**Progress on adjusting strain along [100] under uniaxial stress to bring the density of Al2AsN (P4/mmm) to a target value**

Using LDA in VASP, we search for the strain along [100] under uniaxial stress that brings the density of Al2AsN (P4/mmm) to 4.56 g/cm³, accepting any result within 0.01 g/cm³. The calculations can be done at -4.5, -3, -1.5 and 0 % and at no other settings.

The first run, at 0 %, gives 4.45 g/cm³.

Our current value was too low. Physics helps here: stretching a crystal usually lowers its density. That fixes the side of the next setting, −1.5 %, and the run there gave 4.48 g/cm³.

Drawing a straight line through the last two results puts the target at roughly −5.5 %. The next run was therefore at −4.5 %, the nearest available setting, and gives 4.56 g/cm³.

This lies close enough to the target value of 4.56 g/cm³, so no further runs are needed.